I wanted to find out which of 11 films that contain antimony had an ionisation energy of 5.17 eV, within 0.08 eV. The candidates were calculated one at a time with r2SCAN in VASP. The following table gives the mean nearest-neighbour distance of the candidates, which had been calculated earlier.

| candidate | crystal structure | film | mean nearest-neighbour distance (Å) |
|---|---|---|---|
| Al3SbPN(010) | Cm | 7.3 Å | 2.068 |
| Ga2SbAs(11-20) | P3m1 | 4.2 Å | 2.448 |
| Al4SbAsP2(11-20) | R3m | 8.1 Å | 2.387 |
| NaMgSb(100) | P4/nmm | 11.5 Å | 2.923 |
| GaIn3Sb2As2(010) | Cm | 8.8 Å | 2.594 |
| TiCoSb(110) | half-Heusler | 8.3 Å | 2.404 |
| BSbO4(100) | I-4 | 9.6 Å | 1.524 |
| Al2Ga3Sb5(100) | Imm2 | 4.3 Å | 2.609 |
| NaSbO3(100) | Pnma | 8.2 Å | 1.998 |
| Al2InSb2As(010) | Cm | 4.4 Å | 2.519 |
| Al2GaSb3(010) | Imm2 | 19.6 Å | 2.662 |

Since earlier results for films that contain antimony mostly paired a larger mean nearest-neighbour distance with a lower ionisation energy, this was used to decide which candidate to try. The first calculation was for Al4SbAsP2(11-20), and the result was 5.38 eV. Because the result was too high, the search turned to a larger mean nearest-neighbour distance. Al2InSb2As(010), with a mean nearest-neighbour distance of 2.519 Å, gave 5.38 eV. The value was too high. The next candidate therefore had a larger mean nearest-neighbour distance: Al2Ga3Sb5(100), with 2.609 Å, which gave 5.16 eV. The result was within the tolerance, so this crystal was the one looked for.